A search among crystals of space group P2/m for a given formation energy

The task is to find, among 10 crystals of space group P2/m, a crystal with a formation energy of -0.3569 eV/atom, within 0.0200 eV/atom. Candidates are calculated one at a time with MACE-MPA-0 in MACE.

Values of mean nearest-neighbour distance for all candidates are available from previous calculations:

| candidate | mean nearest-neighbour distance (Å) |
|---|---|
| GaHgS2Cl | 2.52 |
| Nb2VRe | 2.71 |
| Cu3AuSn4 | 2.66 |
| NbMo | 2.75 |
| TiMo3N4 | 2.15 |
| Y6ScAlN8 | 2.36 |
| Al8CoNi4Cu | 2.44 |
| TaW2Mo | 2.75 |
| RbMg4ScAs4 | 2.72 |
| ScAlGaInN4 | 2.15 |

Among crystals of space group P2/m, those with a larger mean nearest-neighbour distance have mostly had a higher formation energy in earlier results, and the search uses this as a guide.

The calculation for Al8CoNi4Cu, chosen first, gives a formation energy of -0.5430 eV/atom. Too low. Moving to a larger mean nearest-neighbour distance, the next candidate is GaHgS2Cl (2.52 Å), with a result of -0.3827 eV/atom. The value lies below the target, so Cu3AuSn4, whose mean nearest-neighbour distance is larger at 2.66 Å, is calculated next. It gives -0.0610 eV/atom. The search ends without a match. From the results so far and the rule that guided the search, the wanted crystal should have a mean nearest-neighbour distance between 2.52 Å and 2.66 Å, but none of the untried candidates lies in that interval. The closest result was that of GaHgS2Cl, at -0.3827 eV/atom.